At what biaxial strain in the (11-20) plane is the mean nearest-neighbour distance of MgCdSeS (P3m1) 2.5678 Å, to within 0.0008 Å? We find out with PBE calculations in GPAW 26.7.0. Runs are possible only at 0, +0.5, +1 and +1.5 %.

We start at 0 % and get 2.5629 Å. The value so far is too low. Since stretching a crystal usually moves its atoms apart, the next run uses +1 %. It gives 2.5702 Å. A straight line through the last two results puts the target at roughly +0.67 %. At +0.5 %, the nearest setting available, the value is 2.5664 Å. No setting reaches 2.5678 Å within the tolerance. +0.5 % and +1 % are neighbours, and their results bracket the target, but neither lies within the tolerance. The closest is +0.5 %, with 2.5664 Å. A straight line between the two results reaches 2.5678 Å at about +0.68 %.